Among 12 crystals that contain sulfur, the aim is to find a crystal with a density of 3.17 g/cm³, within 0.10 g/cm³. Each candidate is calculated in turn, using MACE-MPA-0 in MACE 0.3.16.

Already known for every candidate, the mean atomic mass is given in the following table.

```
candidate           mean atomic mass (u)
Tl3AsSeS2 (Cm)                     118.7
Mg4Te2SeS (P-42m)                   57.9
Ba3Zr2Te3S4 (I4mm)                  92.1
BaFe2S3 (Cmcm)                      57.5
In2S3 (R-3c)                        65.2
Mg5CdSe4S2 (Cm)                     51.2
MgSO (R3)                           24.1
Hg4Sn2TeS5 (P3m1)                  110.6
Cd5SeS4 (Immm)                      76.9
Ge4TeS3 (R3m)                       64.3
LuYS3 (R32)                         72.0
ZrSnS4 (Imma)                       56.4
```

Earlier results for crystals that contain sulfur indicate that a higher mean atomic mass mostly goes with a higher density, and the workflow uses this to choose among the candidates.

The first calculation, for Cd5SeS4, yields 5.96 g/cm³. With the last result too high, MgSO is chosen next for its lower mean atomic mass of 24.1 u. Its calculation gives 2.87 g/cm³. This is too low, so the next candidate should have a higher mean atomic mass. The choice is Mg5CdSe4S2, whose mean atomic mass is 51.2 u, and it gives 3.23 g/cm³. This crystal satisfies the target within the tolerance, which ends the search after three runs.